**Which of the crystals that contain germanium reaches the wanted minimum direct gap?**

The goal is a minimum direct gap of 6.74 eV, within 0.20 eV, among 11 crystals that contain germanium. We calculate candidates one by one with HSE06@PBE in GPAW. A relaxation with r2SCAN provides the crystal structures for these calculations. We start from the mean atomic mass, already known for all candidates:

```
candidate	mean atomic mass (u)
Si2GePbO8 (C2)	38.67
GeO2 (Cc)	34.88
WGeO4 (P2_13)	53.41
Ca3GeS (Imma)	44.98
SiGeSnO6 (Cc)	35.05
ZnGe2O3 (C2/m)	43.11
Si3Ge (Pmma)	39.22
SiGeO4 (Cc)	27.45
HfSi2GeO8 (P3m1)	36.27
GeSnTe2 (R-3m)	111.63
CsGeCl3 (R3m)	62.38
```

Earlier results for crystals that contain germanium suggest a rule of thumb. If the mean atomic mass is higher, the minimum direct gap is mostly smaller, and this steers the search. Our first calculation, for HfSi2GeO8, yields 5.96 eV. The value falls short, and SiGeO4 (mean atomic mass 27.45 u, which is lower) comes next, giving 6.64 eV. This crystal matches the target of 6.74 eV, and the search ends.